## Screening crystals that contain phosphorus by band gap

The task is to identify which of 11 crystals that contain phosphorus has a band gap within 0.090 eV of 2.160 eV, calculating the band gap with WC in ABINIT for one candidate at a time. Crystal structures were taken from earlier PBE relaxations.

Already available is the mean atomic mass of every candidate, as shown below.

```
candidate       structure  mean atomic mass (u)
Ba3ZnP2S           P4/mmm                 81.63
GaP           zinc blende                 50.35
Nb2AsP                 Cm                 72.93
Al4In2Sb4AsP         P3m1                 77.54
Li3PSe2S2            Fmm2                 34.23
Ga3InSb3P             R3m                 90.03
Al4P3N                R3m                 26.86
Li3PSe4             I-42m                 45.96
Al4B2Sb4AsP          P3m1                 60.21
TaNb3P4                P1                 72.95
ScPO4            I4_1/amd                 23.32
```

Earlier results show a trend for crystals that contain phosphorus. Those whose mean atomic mass is higher mostly have a smaller band gap, and this guides the selection.

For GaP, the first candidate, the band gap comes out at 1.458 eV. Since the value is below the target, the next candidate has a lower mean atomic mass: Li3PSe2S2 at 34.23 u, giving 2.167 eV. This is the crystal the search was looking for.